Target: minimum direct gap of 7.00 eV, within 0.20 eV, among 10 crystals that contain fluorine. Method DSH, program VASP, one candidate per run. The crystal structures had been relaxed beforehand with HSE06. The candidates are listed with their known mean atomic masses:

| candidate | structure | mean atomic mass (u) |
|---|---|---|
| TaTlF8 | Amm2 | 53.73 |
| NbTlF8 | Amm2 | 44.93 |
| BaSiF6 | R-3m | 34.93 |
| TlSbF8 | Amm2 | 47.81 |
| InAsF6 | R-3 | 37.97 |
| BaSnF6 | R-3m | 46.25 |
| VTlF8 | Amm2 | 40.73 |
| BaGeF6 | R-3m | 40.49 |
| InPF6 | R-3 | 32.47 |
| InSbF6 | R-3 | 43.82 |

Among crystals that contain fluorine, earlier results indicate that a higher mean atomic mass mostly goes with a smaller minimum direct gap. The choice of candidates was guided by this.

First run, BaSnF6: minimum direct gap 11.18 eV. Above target, hence a candidate with a higher mean atomic mass: TaTlF8 (mean atomic mass 53.73 u) gives 6.81 eV. The crystal sought is therefore this one. No further candidates were examined.